**Search for the biaxial strain in the (100) plane at which Ge6SnPb (Pm) reaches a target volume per atom**

Runs with MACE-MPA-0 in MACE determine at which biaxial strain in the (100) plane the volume per atom of Ge6SnPb (Pm) comes to 26.566 Å³, within 0.070 Å³. The settings open to calculation are -2, -1, 0, +1 and +2 %, and no others.

The first run, at 0 %, gives 26.892 Å³. The current value is too high. It is known that stretching a crystal usually gives it more volume. The next setting is therefore -2 %, giving 26.223 Å³. The last two runs, joined by a straight line, put the target at about -1.0 %. The run at -1 %, nearest available, gives 26.551 Å³. This meets the target within the tolerance. The search ends after three runs.

All runs described above are listed below in the order in which they were made.

<table>
<tr><th>strain (%)</th><th>volume per atom (Å³)</th></tr>
<tr><td>0</td><td>26.892</td></tr>
<tr><td>-2</td><td>26.223</td></tr>
<tr><td>-1</td><td>26.551</td></tr>
</table>